## Strain along [0001] under uniaxial stress required for a given volume per atom in LuSc3Al2Ga2O12 (R3)

At what strain along [0001] under uniaxial stress does the volume per atom of LuSc3Al2Ga2O12 (R3) come to 10.76 Å³, within 0.01 Å³? Calculations with PBE in VASP answer this. Results are available solely for -1.2, 0, +1.2 and +2.4 %.

The search starts at 0 %, with 10.68 Å³. With the current value too low, the search moves to +2.4 %, because stretching a crystal usually gives it more volume. This setting gives 10.84 Å³. By a straight line through the two latest runs, the target lies at about +1.2 %, so +1.2 % is next, giving 10.76 Å³. The target of 10.76 Å³ is thus met within the tolerance.